This section seeks, among 10 crystals that contain phosphorus, one whose minimum optical phonon frequency is 77.8 cm⁻¹ within 2.0 cm⁻¹. Each candidate is calculated in turn with PBEsol in the unnamed plane-wave code.

Earlier calculations give the mean nearest-neighbour distance of each candidate, as listed below.

```
candidate    structure  mean nearest-neighbour distance (Å)
ScPSe2S2            C2                                 2.18
In2TlP3           P3m1                                 2.55
Al3Ga2AsP4         R3m                                 2.37
Al2Ga4Sb3P3       P3m1                                 2.45
KCd4P3            R-3m                                 2.67
Ga8As7P           P3m1                                 2.43
Ti3Mo3P4C2       P-3m1                                 2.33
MoP2            Cmc2_1                                 2.26
Al2InAs2P        I-4m2                                 2.46
AlInP2          Pmc2_1                                 2.41
```

The choice of the next candidate draws on earlier results for crystals that contain phosphorus: there, a larger mean nearest-neighbour distance mostly accompanies a lower minimum optical phonon frequency. The first candidate is AlInP2, with a minimum optical phonon frequency of 52.6 cm⁻¹. Since the value is too low, a crystal with a smaller mean nearest-neighbour distance is chosen next. This is Ti3Mo3P4C2, with 2.33 Å, and it gives 78.3 cm⁻¹. This crystal is therefore the one that was sought.